Tuning the volume per atom of ZnS (wurtzite) by pressure

The goal is a volume per atom of 17.851 Å³ for ZnS (wurtzite), within 0.200 Å³. We vary the pressure and calculate with PBEsol in VASP. Calculations are available only at 0, 2.5, 5 and 10 GPa.

The search begins at 0 GPa, with a result of 19.250 Å³. The value so far is too high. Since pressure lowers the volume per atom, the next run uses 2.5 GPa. It gives 18.685 Å³.

A straight line through the last two runs reaches the target at about 6.2 GPa. The nearest available setting is 5 GPa. It gives 18.197 Å³. The last step went the right way but not far enough. The next run, at 10 GPa, gives 17.389 Å³. Results for 5 GPa and 10 GPa enclose the target of 17.851 Å³. These settings are neighbours, and both miss the tolerance. The best result is 18.197 Å³, for 5 GPa. Interpolating linearly gives an estimate of about 7.1 GPa.

The table below lists all runs in the order in which they were made.

```
pressure (GPa)	volume per atom (Å³)
0	19.250
2.5	18.685
5	18.197
10	17.389
```